We look for a crystal with a maximum zone-centre phonon frequency without LO shift of 161 cm⁻¹, within 30 cm⁻¹. There are 10 crystals of three elements to choose from. Each candidate is calculated on its own, with PBE+D3(BJ) in VASP. The table below lists the known mean atomic mass of each candidate.

| candidate | mean atomic mass (u) |
|---|---|
| SnSeS (I2_12_12_1) | 76.58 |
| ZrPtS4 (P3m1) | 69.09 |
| ScInO3 (P3m1) | 41.55 |
| SiPbN2 (P3m1) | 65.82 |
| Zr3Se4S2 (C2/m) | 72.63 |
| LaGaTe3 (P3m1) | 118.29 |
| LiHO (P4/nmm) | 7.98 |
| CdHgI4 (P-4m2) | 136.77 |
| LiLaO2 (P4/mmm) | 44.46 |
| TaSnSe4 (P-3m1) | 102.59 |

Among crystals of three elements, the maximum zone-centre phonon frequency without LO shift is mostly lower where the mean atomic mass is higher. This is known from earlier results. We choose candidates with it in mind.

Candidate 1 is SnSeS. We get a maximum zone-centre phonon frequency without LO shift of 324 cm⁻¹. The result is too high. Next comes a crystal with a higher mean atomic mass. We take TaSnSe4 (102.59 u) and get 270 cm⁻¹. This is too high. So we pick a crystal with a higher mean atomic mass: LaGaTe3, with 118.29 u. It gives 219 cm⁻¹. The linear estimate for the mean atomic mass is about 136.14 u. No crystal left matches it exactly. CdHgI4 comes closest with 136.77 u and gives 160 cm⁻¹. This matches the target of 161 cm⁻¹. The search ends here.